**Which of the films that contain gallium reaches the wanted ionisation energy**

This workflow searches 13 films that contain gallium for one whose ionisation energy equals 4.39 eV to within 0.05 eV, calculating candidates one after another with PBEsol+D3(BJ) in GPAW 26.7.0. Structural relaxation was carried out earlier with PBEsol, and the relaxed structures served as input for these calculations.

As a starting point, the workflow draws on earlier calculations of the band gap, listed here for every candidate.

```
candidate         crystal structure                    film  band gap (eV)
GaIn4P5(100)                   Imm2                   8.2 Å           1.23
Ga2InAsP2(010)                 Imm2                   8.0 Å           0.80
Ga4Sb2AsP(11-20)                  –   8 Å, P at the surface           0.85
Ga2SbAs(11-20)                    –  8 Å, As at the surface           0.81
GaInO3(10-10)              P6_3/mmc                  11.5 Å           0.98
AlGa2P3(100)                  I-4m2                   7.7 Å           1.23
Ga3SbAs2(010)                  Imm2                  12.3 Å           0.57
Ga2PN(11-20)                   P3m1                   7.0 Å           1.12
GaSb(10-10)                wurtzite                  11.2 Å           0.47
Ga2AsP(11-20)                  P3m1                   7.8 Å           1.55
GaN(110)                zinc blende                  11.1 Å           1.65
AlGaSbAs(11-20)                 R3m                   8.4 Å           0.79
GaInP2(11-20)                   R3m                   6.0 Å           0.45
```

Among films that contain gallium, earlier results show that those with a larger band gap mostly have a higher ionisation energy. This guides the choice of the next candidate.

Beginning with GaIn4P5(100), the workflow obtains an ionisation energy of 5.27 eV. This is too high, so the next candidate should have a smaller band gap. The choice is Ga3SbAs2(010), whose band gap is 0.57 eV, and it gives 4.51 eV. A straight line through the last two results puts the target at a band gap of about 0.47 eV. Of the remaining candidates, GaSb(10-10) comes closest with 0.47 eV, and it gives 4.39 eV. This crystal is therefore the one the search was looking for, and the search ends after three runs.